I want to know at which biaxial strain in the (001) plane the strain normal to the plane of GaSb (zinc blende) reaches 1.8 %, within 0.2 %. I answer this with SevenNet-l3i5 calculations in SevenNet 0.13.0. The available runs cover -2, -1, +1 and +2 % and nothing in between.

At +1 % the result is -0.8 %. With the value too low, I used what is known from physics: a crystal that is stretched in a plane usually gets thinner across it. That pointed me to -1 %, and the run gave 0.8 %. The linear estimate from the last two points is -2.2 %. I take -2 % as the nearest available setting. It gives 1.7 %. This lies close enough to the target of 1.8 %, and I stopped after three runs.